For AlIn5N6 (P31m), the share of In replaced by Ga giving a lattice parameter a of 5.7549 Å, to within 0.0300 Å, was sought through a series of calculations with PBE in VASP 6.6.1. Calculations could be carried out only at 0, 40, 60, 80 and 100 %.

Starting at 80 %, the calculation returned 5.6510 Å.

The result was too low, and by itself it could not show the direction to take. A run at 60 % followed and gave 5.7551 Å. This lay within the tolerance, and no further settings were tried.